Aim: among 8 crystals of space group P3m1, find one with a maximum zone-centre phonon frequency without LO shift of 347.31 cm⁻¹, within 10.00 cm⁻¹. Candidates are calculated one by one with PBEsol in VASP.

Known bulk modulus per candidate, taken from previous calculations:

```
candidate   bulk modulus (GPa)
Al2GaNi2                143.77
Zr2NbCN2                277.75
HfNbV2N4                318.76
AlIn3SbAs3               54.00
ZrNb3Al2C2              171.09
LuScO3                  171.22
Zn5CdTe5S                50.52
MgZn3S4                  72.46
```

Guide for the search: in crystals of space group P3m1, earlier results pair a higher bulk modulus mostly with a higher maximum zone-centre phonon frequency without LO shift. First run on LuScO3: 549.63 cm⁻¹. The result is too high. The next candidate is AlIn3SbAs3, with a lower bulk modulus of 54.00 GPa. It gives 297.96 cm⁻¹. The last two results, joined by a straight line, place the target near a bulk modulus of 76.99 GPa. Of the remaining candidates, MgZn3S4 (72.46 GPa) is closest. Result 388.70 cm⁻¹. No crystal found. The results and the search rule place the bulk modulus of the wanted crystal between 54.00 GPa and 72.46 GPa. None of the remaining untried candidates lies in that interval. Nearest value: 388.70 cm⁻¹, for MgZn3S4.